## A search among crystals of space group Amm2 for a chosen Debye temperature

In this section I look among 11 crystals of space group Amm2 for one whose Debye temperature is 305.09 K, to within 10.00 K. Each candidate was calculated in turn with MACE-MPA-0, using MACE.

The table below gives the volume per atom for each candidate, as obtained in earlier calculations.

```
candidate    volume per atom (Å³)
Ta5V3N8                     9.934
BaSrZr2O6                  15.126
ZrSiPb2O6                  14.140
KTi2AlO6                   16.775
MgZnCd2S4                  25.208
In4Sb3P                    33.624
Hf3Ta5N8                   10.986
Zr4MnAl7                   17.434
KLaRu2O6                   12.661
Ni2Cu3AgSn2                14.730
Co3Pd2PtSi3                12.611
```

For crystals of space group Amm2, previous results indicate that the Debye temperature is mostly lower when the volume per atom is larger. This tells me which candidate to take next. I began with Ni2Cu3AgSn2, for which the Debye temperature comes out as 274.43 K. The result is below the target. Moving to a smaller volume per atom, I took KLaRu2O6, at 12.661 Å³, which gives 449.31 K. From the last two results, a linear estimate gives a volume per atom of about 14.367 Å³ for the target. The candidate left with the closest volume per atom is ZrSiPb2O6 (14.140 Å³), and it gives 299.43 K. That matches the target of 305.09 K, and the search among the crystals is complete.